Here the shear strain between [1-100] and [11-20] is varied until the calculated mean nearest-neighbour distance of HfTaMoC3 (P3m1) lies within 0.001 Å of 2.197 Å. All runs use r2SCAN in VASP 6.6.1. No runs can be made between the listed settings, which are 0, +1.5, +3 and +4.5 %.

The first run, at 0 %, gives 2.226 Å.

With the starting setting at the edge of what is available and its result above the target, the search can only proceed in one direction. It moves to +3 %, where the calculation returns 2.207 Å.

Drawing a straight line through the two most recent results puts the target near +4.6 %, so the next run uses the closest available setting, +4.5 %, and obtains 2.197 Å.

The result is within the tolerance, so the workflow accepts it and stops the search.